# Dependence of the volume per atom of Mg2ZnCdO4 (Pm) on the biaxial strain in the (001) plane

At what biaxial strain in the (001) plane does the volume per atom of Mg2ZnCdO4 (Pm) come to 12.900 Å³, within 0.020 Å³? To find out, calculations were run with AM05 in SIESTA 5.4.2. Calculations are available only at the settings -1.6, -0.8, 0, +0.8 and +1.6 %.

The first run, at 0 %, gives 12.976 Å³. It is established that stretching a crystal usually gives it more volume. Since the value so far is too high, the search moved to -1.6 %, where the calculation gave 12.796 Å³. The last two results, joined by a straight line, point to about -0.68 %. Since the nearest available setting is -0.8 %, the next run is made there. It gives 12.887 Å³. This is close enough to the target of 12.900 Å³, and the search stops.

Each run mentioned above appears in the table below, listed in the order of its calculation.

| strain (%) | volume per atom (Å³) |
|---|---|
| 0 | 12.976 |
| -1.6 | 12.796 |
| -0.8 | 12.887 |